This section determines the strain along [001] under uniaxial stress at which the band gap of Hf2GeN4 (I-42d) reaches 1.89 eV, within 0.01 eV, using BEEF-vdW calculations in VASP. Calculations are available only at the settings -2.4, -1.2, 0, +1.2 and +2.4 %.

The opening run is made at 0 % and gives 1.84 eV.

As the value falls short of the target and the direction of change is not yet known, a further run at -2.4 % is made. It yields 1.76 eV.

A straight line through the last two runs reaches the target at about +1.5 %. The nearest available setting is +1.2 %, which gives 1.89 eV.

This satisfies the tolerance, which concludes the search.